A maximum zone-centre phonon frequency without LO shift of 915 cm⁻¹, within 10 cm⁻¹, is the target of this search among 12 crystals that contain cobalt. For each candidate, the maximum zone-centre phonon frequency without LO shift is obtained from a separate PBEsol calculation in VASP 6.6.1.

For all candidates, the mean atomic mass is available in advance, as listed below.

\begin{tabular}{lrr}
\hline
candidate & structure & mean atomic mass (u) \\
\hline
AlGaCo2 & P4/mmm & 53.6 \\
CdCo3O4 & Pm-3m & 44.2 \\
CoB4 & Pnnm & 20.4 \\
CoAg2 & I4/mmm & 91.6 \\
MgCoF4 & Cmmm & 26.5 \\
NbCoSn & half-Heusler & 90.2 \\
MnFe2Co & P4/mmm & 56.4 \\
Co2Rh & CdI2 type & 73.6 \\
ZrCo2Si2 & I4/mmm & 53.1 \\
FeCoPt2 & Heusler & 126.2 \\
HfCo2 & cubic Laves & 98.8 \\
FeCoNi2 & P4mm & 58.0 \\
\hline
\end{tabular}

For crystals that contain cobalt, it is known from earlier results that a higher mean atomic mass is mostly accompanied by a lower maximum zone-centre phonon frequency without LO shift. This trend is used to select the next candidate.

A first calculation is made for Co2Rh, yielding 291 cm⁻¹.

This result is below the target, so a crystal with a lower mean atomic mass is taken next: CoB4, whose mean atomic mass is 20.4 u. It gives 916 cm⁻¹.

This is within the tolerance around the target of 915 cm⁻¹, so this crystal is the one sought. The search is ended after two runs.